This search concerns BaZrO3 (cubic perovskite) and its minimum direct gap. The target is 3.261 eV, with a tolerance of 0.007 eV. The setting to vary is the strain along [111] under uniaxial stress, and the runs use LDA in VASP 6.6.1. Runs can be carried out at 0, +0.8, +1.6 and +2.4 % and at no other settings.

The search starts at 0 %. The result is 3.304 eV.

With the starting setting at the edge of what is available and its result above the target, the search can only proceed in one direction. It moves to +0.8 %, where the calculation returns 3.263 eV.

This is within the tolerance of the target. The search stops here.